Here the goal is a bulk modulus of 48 GPa, to within 2 GPa, and the candidates are 12 crystals that contain arsenic. Using PET-OMat-S in UPET 0.3.1, we calculate them one at a time.

The mean nearest-neighbour distance of every candidate is known from previous calculations. Here they are:

| candidate | mean nearest-neighbour distance (Å) |
|---|---|
| Cr2PbAs2H2O10 (C2/m) | 1.6316 |
| Sr10As5Br4Cl (R-3m) | 3.1549 |
| In2CdSiAs4 (I-42m) | 2.5045 |
| HfTiOs2As2 (Amm2) | 2.5660 |
| Au2As2P (C2/m) | 2.3891 |
| AlGa5Sb3As3 (R3) | 2.5489 |
| CaMg2AsP (P3m1) | 2.7060 |
| Sc5As4Se (I4/m) | 2.7102 |
| Cr2AsP (P-6m2) | 2.4462 |
| Cs5Cd2As3 (I4/mmm) | 3.4199 |
| AlGa2As3 (Imm2) | 2.4846 |
| Al2Ga7InAs10 (Pm) | 2.4931 |

Past results for crystals that contain arsenic point the way, since a larger mean nearest-neighbour distance in these crystals has mostly come with a lower bulk modulus. First up is Au2As2P, and its bulk modulus is 64 GPa. The result is above the target, so we turn to a crystal with a larger mean nearest-neighbour distance, namely AlGa5Sb3As3 (2.5489 Å), which gives 49 GPa. With this result, the search is over: this is the crystal we wanted, found after two runs.